**Adjusting biaxial strain in the (0001) plane to set the strain normal to the plane of Al4GaAs4P (R3m)**

Calculations with PBE in the unnamed plane-wave code were used to find the biaxial strain in the (0001) plane that brings the strain normal to the plane of Al4GaAs4P (R3m) to -0.9 % within 0.1 %. Calculations are available only at -2, -1, +1 and +2 %.

At +1 %, the first calculation yields -0.5 %. Because a crystal that is stretched in a plane usually gets thinner across it and the present value is too high, setting +2 % was taken next. It gave -0.9 %. The result agrees with the target of -0.9 % within the tolerance, so no further runs were made.